For 11 nitrogen-doped crystals, the question is which one reaches a gap between filled and empty levels of 1.29 eV within 0.04 eV. One candidate after another is calculated with PBEsol, using the unnamed code. The following table lists the change in volume per atom of each candidate, known from earlier calculations.

```
candidate   crystal structure                                                            defect  change in volume (%)
MgZnGe2O6                  R3                                         N-doped, cell of 40 atoms                   0.5
ThO2                   I4/mmm  N-doped, −2% biaxial strain in the (001) plane, cell of 24 atoms                   0.4
Cu2PdO4                I4_1/a                                         N-doped, cell of 28 atoms                  −0.6
K3NbO8                  I-42m                                         N-doped, cell of 24 atoms                   1.4
GaCuW2O8                   P2                                         N-doped, cell of 24 atoms                   0.1
MgZnO2                   R-3m                                         N-doped, cell of 28 atoms                   0.5
Al3GaO6                    Cm                                         N-doped, cell of 30 atoms                   0.9
AlIn5As2P4                 Cm                                         N-doped, cell of 36 atoms                  −2.9
Na2SO4                   Fddd                                         N-doped, cell of 28 atoms                   1.1
Al4SnO8                  C2/m                                         N-doped, cell of 39 atoms                   0.6
WMoO6                    P4cc                                         N-doped, cell of 32 atoms                   0.5
```

Earlier results for nitrogen-doped crystals show that those with a larger change in volume per atom mostly have a larger gap between filled and empty levels, and this guides the choice.

1. Calculation begins with N-doped Cu2PdO4, which gives 0.00 eV.
2. A larger change in volume per atom is needed after this low result, and N-doped K3NbO8, at 1.4 %, is calculated next, giving 1.28 eV.

Since its value falls within the tolerance, this crystal is the one sought.